Searching crystals that contain silicon for a chosen volume per atom

Which of 13 crystals that contain silicon has a volume per atom of 21.71 Å³, within 0.50 Å³? We calculate the volume per atom of one candidate at a time with PBEsol in VASP. Below, each candidate appears with its known mean atomic mass.

| candidate | structure | mean atomic mass (u) |
|---|---|---|
| CoPtRu2Si4 | Pm | 71 |
| LiInSi | half-Heusler | 50 |
| V3Si | Fm-3m | 45 |
| NbSi3C4 | R3m | 28 |
| Co3PtRuSi10 | Imm2 | 50 |
| MgAg2SiTe4 | I-42m | 97 |
| Ti2Ni2SiGe | Pmn2_1 | 52 |
| VWSi4 | P4/mmm | 58 |
| PtIrSi2 | P2_1/m | 111 |
| SiSnP2 | I-42d | 52 |
| Li2Si2O5 | Ccc2 | 17 |
| SiPb | NiAs type | 118 |
| TaMnSi | P-62m | 88 |

For crystals that contain silicon, earlier results link the two properties: where the mean atomic mass is higher, the volume per atom is mostly larger too. That pattern steers the search.

We begin with V3Si, which gives 12.59 Å³.

Too low. We turn to MgAg2SiTe4, whose mean atomic mass is higher at 97 u, and obtain 30.45 Å³.

On a straight line, the target sits at a mean atomic mass around 72 u. We pick CoPtRu2Si4, whose mean atomic mass of 71 u comes closest, and obtain 13.18 Å³.

Drawing a straight line through the latest two points, we expect the target at a mean atomic mass of about 84 u. TaMnSi, with 88 u, is the nearest choice and returns 13.33 Å³.

For a crystal that meets the target of 21.71 Å³, the results and the search rule call for a mean atomic mass from 88 u to 97 u. That is where the search stops, because no untried candidate falls in the range. The closest value so far, 13.33 Å³, belongs to TaMnSi.